I searched for the thickness of a film with (110) faces at which the calculated minimum direct gap of KCl (rock salt) equals 4.30 eV within 0.01 eV. All runs used PBE in GPAW. Only a fixed set of settings could be run, namely 6.8, 11.3, 15.8 and 20.3 Å.

I began at 20.3 Å, which gave 4.37 eV. Since the first result, taken at the outermost setting, was too high, only one direction was left to explore. The next run used 15.8 Å and returned 4.35 eV. The last step went the right way but not far enough, so I continued to 11.3 Å, which gave 4.30 eV. With this value inside the tolerance, I ended the search, having made three runs.

For reference, every run mentioned in this article appears in the table below, in the sequence in which it was made.

| thickness (Å) | minimum direct gap (eV) |
|---|---|
| 20.3 | 4.37 |
| 15.8 | 4.35 |
| 11.3 | 4.30 |